Calculations with VASP at the SOGGA11 level are applied to 10 crystals that contain gallium, one at a time, to find a crystal whose volume per atom is 21.84 Å³ within 0.40 Å³. For all candidates the mean atomic mass is available in advance, as the following table shows.

| candidate | structure | mean atomic mass (u) |
|---|---|---|
| Ba2Al3GaO8 | P3 | 40 |
| BaAlGaO4 | P6_3 | 43 |
| Ga4BiP3 | P-43m | 73 |
| V2GaC | P6_3/mmc | 46 |
| AlGa3Sb4 | Amm2 | 90 |
| Ga4AsP3 | P-43m | 56 |
| InGaZnO4 | R3m | 45 |
| AgGaS2 | I-42d | 60 |
| Ga4SbP3 | P-43m | 62 |
| GaCuO2 | R-3m | 41 |

Earlier results for crystals that contain gallium point to a common trend: where the mean atomic mass is higher, the volume per atom is mostly larger as well. This relation guided the choice of candidates.

Beginning with Ga4BiP3, one obtains a volume per atom of 22.81 Å³.

Too high a result leads next to Ga4SbP3, whose mean atomic mass of 62 u is lower, and the calculation gives 22.31 Å³.

A straight line through the last two points indicates a mean atomic mass of about 52 u, and Ga4AsP3, whose mean atomic mass of 56 u is the nearest among the rest, returns 20.95 Å³.

Drawing a straight line through the two most recent results places the target at a mean atomic mass of roughly 60 u, which leads to AgGaS2 (60 u) and a result of 22.12 Å³.

As this result meets the target within the tolerance, this crystal is the one being looked for, and the search was complete after four runs.